This search looked for a crystal among 15 crystals that contain aluminium whose maximum zone-centre phonon frequency without LO shift was 737.45 cm⁻¹ to within 20.00 cm⁻¹. Each candidate was calculated separately with PET-OMat-S in UPET. The table below gives the known mean atomic mass of each candidate.

```
candidate              mean atomic mass (u)
Nb2Al3Ni (P6_3/mmc)                      54
AlPbAsSe (P4/mmm)                        97
Al2Co (antifluorite)                     38
Al3GaCu2 (Pmmm)                          46
AlCuTe2 (I-42d)                          86
Sc2AlIn2N5 (R3m)                         42
Al2GaIn5S8 (C2)                          60
HfAlAu (half-Heusler)                   134
Al4CoNi (R-3m)                           38
YScAlN3 (Cm)                             34
Cr3Al4C6 (R-3m)                          26
Gd2AlCo2As (P4mm)                        89
AlGaRu2 (Heusler)                        75
Al2TeS (R-3m)                            53
Al4Sb3As (P-43m)                         69
```

In earlier results for crystals that contain aluminium, a lower maximum zone-centre phonon frequency without LO shift was mostly found where the mean atomic mass was higher. This trend guided the search.

HfAlAu was calculated first and gave 245.83 cm⁻¹. Since the last result fell short of the target, Al2GaIn5S8 was tried next, as its mean atomic mass of 60 u was lower. It gave 428.37 cm⁻¹. The value was too low. The search moved to a lower mean atomic mass with Cr3Al4C6 (26 u), which gave 831.82 cm⁻¹. A straight line through the last two results put the target at a mean atomic mass of about 34 u. Of the remaining candidates, YScAlN3 came nearest, with 34 u, and it gave 679.24 cm⁻¹. Outcome of the search: no match. Following the results and the rule used to choose candidates, the mean atomic mass of the wanted crystal was expected to lie between 26 u and 34 u. No untried candidate was in that window. The closest value, 679.24 cm⁻¹, came from YScAlN3.